Finding the pressure at which MoH3F3 (R3m) reaches a target band gap

Finding the pressure at which the band gap of MoH3F3 (R3m) is 2.939 eV, within 0.020 eV, took several r2SCAN+rVV10 calculations in VASP 6.6.1, which I describe below. Bear in mind that the calculations can be set up at 0, 4, 8 and 12 GPa and at no other settings.

I started at 0 GPa and got 2.870 eV. Because the run at the end of the range already gave too low a value, the remaining candidates all lay on one side of it. Of those, 8 GPa was next, and it gave 3.058 eV. Drawing a straight line through the last two results puts the target at roughly 2.9 GPa. The closest setting I could use was 4 GPa, and there the result was 2.979 eV. The search ended without a match. The target of 2.939 eV lies between the results for the neighbouring settings 0 GPa and 4 GPa, but neither comes within the tolerance. 4 GPa is the closer one, giving 2.979 eV. Interpolating linearly between the two, the target would be reached at about 2.5 GPa.